### Which pressure gives Mg2GeSnO6 (R3) the wanted minimum direct gap

We search for the pressure that brings the minimum direct gap of Mg2GeSnO6 (R3) to 5.825 eV, allowing 0.020 eV, using PBE0@PBE in GPAW 26.7.0. Structures used here come from earlier relaxations with PBEsol. The setting can take the values 0, 2, 4 and 8 GPa, and runs at intermediate settings are not possible.

The first run, at 2 GPa, gives 5.868 eV. Too high, but a single run does not tell us the direction. At 8 GPa the result is 6.133 eV. Reversing direction, the run at 0 GPa returns 5.771 eV. The search ends without a match. Settings 0 GPa and 2 GPa are neighbours, and their results enclose 5.825 eV, yet both fall outside the tolerance. Closest is 2 GPa at 5.868 eV. Linear interpolation puts the target near 1.1 GPa.